The aim of this part is to find the biaxial strain in the (0001) plane at which the volume per atom of HfTa2WC4 (R3m) reaches 10.72 Å³, to within 0.02 Å³, using PBEsol calculations in Quantum ESPRESSO 7.5. Only the settings -3, -2, -1 and 0 % were available for the runs.

Starting at 0 %, the calculation returns 11.01 Å³.

Physics gives a clear hint here: stretching a crystal usually gives it more volume. With the value too high, the next setting to try was -1 %, and it produced 10.87 Å³.

According to a straight line through the last two points, the target lies at about -2.1 %. The nearest setting that can be used is -2 %, which gives 10.73 Å³.

This value is sufficiently close to the target, and so no further runs were needed.